### Locating a wanted ionisation energy among films with (11-20) faces

The ionisation energy of 10 films with (11-20) faces is calculated one by one with PBE0@PBE in GPAW until one comes within 0.10 eV of 8.94 eV. The crystal structures had been relaxed with PBEsol before these calculations.

The following table lists the band gap of each candidate, taken from earlier calculations.

```
candidate,crystal structure,film,band gap (eV)
Al3GaO6(11-20),R-3,7.3 Å,5.57
MgCdTe2(11-20),P3m1,4.6 Å,4.06
RbBa2PCl2(11-20),P-6m2,4.5 Å,2.45
Si(11-20),P6_3/mmc,"7.7 Å, H-capped",2.99
InBSbP(11-20),P3m1,7.8 Å,1.97
ZrSiC2(11-20),P3m1,6.6 Å,1.54
Ga2AsP(11-20),P3m1,5.9 Å,2.22
NaBiTe2(11-20),R3m,10.5 Å,2.15
GaInS3(11-20),R3c,6.4 Å,2.79
AlInS3(11-20),R3c,9.4 Å,3.11
```

For films with (11-20) faces, earlier results indicate that the band gap and the ionisation energy tend to rise together: a larger band gap mostly means a higher ionisation energy. The choice of candidates follows this. For the first candidate, AlInS3(11-20), the calculated ionisation energy is 7.23 eV. The result lies below the target. The next candidate therefore has a larger band gap: MgCdTe2(11-20), at 4.06 eV, which gives 6.65 eV. With MgCdTe2(11-20), the result moved in the wrong direction, so the band gap does not fully determine the outcome. The search continues from here. With the value too low, a candidate with a larger band gap follows. Al3GaO6(11-20), whose band gap is 5.57 eV, gives 9.01 eV. This crystal is the one that was looked for, and the search ends after three runs.